### Which of the films that contain tellurium has the desired ionisation energy?

Calculations with PBEsol in VASP 6.6.1 are used to identify which of 13 films that contain tellurium reaches an ionisation energy of 4.60 eV, within 0.04 eV. The candidates are treated one at a time. Earlier calculations provide the band gap of each candidate, as listed below.

```
candidate           crystal structure                   film  band gap (eV)
SrTe(110)                   rock salt                  9.4 Å          1.626
AlInTe3(0001)                     R-3                  6.5 Å          0.340
Mg3Zn2CdTe6(10-10)               P31m                  6.7 Å          2.277
Pb5TeSe4(110)                    C2/m                  8.2 Å          0.940
GeSnTe2(010)                       Cm                  6.4 Å          0.269
ZnCdHgTe3(11-20)                 P3m1                  9.0 Å          1.161
GeSn4Te2S3(010)                   R3m                  8.3 Å          0.784
Ge3Sn2Te3Se2(010)                  Cm                  6.3 Å          0.201
Zn2Cd2Te3S(11-20)                   –  9 Å, S at the surface          1.393
HgPbTeS(11-20)                    R3m                  7.2 Å          1.124
CdTe(110)                 zinc blende                 11.4 Å          1.311
ScAlTeC(11-20)                    R3m                 11.4 Å          0.545
ZnCd2Te3(010)                    Imm2                  6.7 Å          1.524
```

Among films that contain tellurium, previous calculations indicate that a larger band gap usually goes with a higher ionisation energy. This trend informs which candidate to examine next. Calculated first, CdTe(110) has an ionisation energy of 5.23 eV. Too high, then. Moving to a smaller band gap leads to ScAlTeC(11-20) (0.545 eV), for which the calculation returns 4.39 eV. A linear estimate from the last two results gives a band gap of about 0.736 eV. GeSn4Te2S3(010) is nearest among those left. Its band gap is 0.784 eV, and it gives 4.62 eV. This is the crystal the search was meant to find, and it took three runs to reach it.